This search looks for the biaxial strain in the (100) plane at which the mean nearest-neighbour distance of Ge2SnTe3 (Cm) equals 2.8692 Å, with a tolerance of 0.0007 Å. The calculations are done with PET-OMat-S in UPET. The accessible settings are limited to -3, -2, -1 and 0 %.

The first run, at 0 %, gives 2.8788 Å. The current result is too high, and stretching a crystal usually moves its atoms apart. This points to −1 % as the next setting. The run there gives 2.8742 Å. The last two runs, joined by a straight line, meet the target near −2.1 %. Of the available settings, −2 % is closest. It gives 2.8694 Å. This is within the tolerance, and the search ends.